One candidate at a time, rev-vdW-DF2 calculations in Quantum ESPRESSO give the density of 10 crystals that contain fluorine, with the aim of reaching 5.82 g/cm³ within 0.10 g/cm³.

Each candidate's mean atomic mass is known beforehand and is shown in the following table.

| candidate | mean atomic mass (u) |
|---|---|
| AuBiF4 (Cmmm) | 80 |
| As2I2F11 (C2) | 41 |
| MgSiF6 (P4/mmm) | 21 |
| ZnSn2F6 (Immm) | 46 |
| NbInF8 (Amm2) | 36 |
| CdSiF6 (P4/mmm) | 32 |
| AuSbF4 (Cmmm) | 66 |
| Cu2OF2 (C2/m) | 36 |
| AuAsF4 (Cmmm) | 58 |
| CaPbF4 (P4/nmm) | 54 |

Among crystals that contain fluorine, a higher mean atomic mass has mostly gone with a higher density in earlier results, and the search uses this as a guide.

Starting with NbInF8, the calculation gives 4.68 g/cm³. With the value too low, a candidate with a higher mean atomic mass follows. ZnSn2F6, whose mean atomic mass is 46 u, gives 5.10 g/cm³. A straight line through the last two results puts the target at a mean atomic mass of about 63 u. Of the candidates left, AuSbF4 comes nearest (66 u), and it gives 5.87 g/cm³. The search ends here, as this crystal is the one that was looked for.